Formation energy across crystals of space group P3m1 that contain carbon: locating a match

One candidate at a time, revTPSS calculations in VASP give the formation energy of 14 crystals of space group P3m1 that contain carbon until one reaches −0.6746 eV/atom, within 0.0500 eV/atom. Below, the mean nearest-neighbour distance of each candidate, taken from earlier calculations.

| candidate | mean nearest-neighbour distance (Å) |
|---|---|
| Si3SnC4 | 1.905 |
| HfTiAsC | 2.324 |
| ZrTaC | 2.224 |
| HfTiCN | 2.199 |
| HfTaC | 2.216 |
| Si2GeC3 | 1.892 |
| TaNbSi2C4 | 1.961 |
| Si3PbC4 | 1.912 |
| TaVC | 2.087 |
| HfTiPC | 2.306 |
| TaNbC | 2.187 |
| SiC | 1.885 |
| Si2PbC3 | 1.926 |
| Si5C | 2.126 |

Among crystals of space group P3m1 that contain carbon, those with a larger mean nearest-neighbour distance mostly have a lower formation energy, according to earlier results. The choice follows that.

The first candidate is Si3PbC4. Its formation energy comes out as 0.2883 eV/atom. To bring the value down, the next candidate has a larger mean nearest-neighbour distance: HfTaC (2.216 Å). It returns −0.6940 eV/atom. That matches −0.6746 eV/atom within the tolerance, so this is the crystal.